**Adjusting strain along [100] under uniaxial stress to reach a target volume per atom in BaCaTi2O6 (P4/mmm)**

Calculations at the rigid-ion Morse level in LAMMPS are used here to find at which strain along [100] under uniaxial stress the volume per atom of BaCaTi2O6 (P4/mmm) equals 12.140 Å³, within 0.004 Å³. The available settings are 0, +0.75, +1.5 and +2.25 %, and runs at settings in between are not possible.

At +1.5 %, the first result is 12.168 Å³. Our value at this stage is too high, and stretching a crystal usually gives it more volume. The next setting is therefore 0 %, with a result of 12.113 Å³. Following a linear estimate from the last two results, the target lies near +0.74 %, so the next run is at +0.75 %. It gives 12.140 Å³. With this result inside the tolerance, no further runs are needed.